Searching crystals of four elements for a given formation energy

Which of 14 crystals of four elements has a formation energy of -0.73 eV/atom, within 0.10 eV/atom? I calculate the formation energy with TM in VASP, one candidate at a time. Earlier calculations give the volume per atom for each candidate, as listed here.

```
candidate          volume per atom (Å³)
ZrTaCo4Si4 (Cmmm)                  12.8
YSc2InN4 (Cmmm)                    12.6
SiSnPb2O8 (Immm)                   12.1
Al2GaBi2P (Imm2)                   27.2
SiGe2SnO8 (Immm)                    9.8
SrBiAsS6 (P312)                    25.4
Ba2ScZrO6 (Fm-3m)                  14.8
Sc2AlInN4 (Cmmm)                   11.0
Ta2WMoP4 (Pmm2)                    14.9
NiCuAg2Sn2 (Immm)                  17.3
PtIrWMo (Pmmm)                     14.9
MgZrAlIr (F-43m)                   16.4
AlCuHg2Se4 (I-4)                   24.9
Sr2TiRuO6 (Fm-3m)                  12.1
```

For crystals of four elements, a larger volume per atom has mostly gone with a higher formation energy in earlier results, and this guides my choice. My first calculation is for MgZrAlIr, which gives -0.62 eV/atom. The result is above the target. I therefore choose Ta2WMoP4, with a smaller volume per atom of 14.9 Å³, and get -0.79 eV/atom. This is the crystal I was after, which ends the search.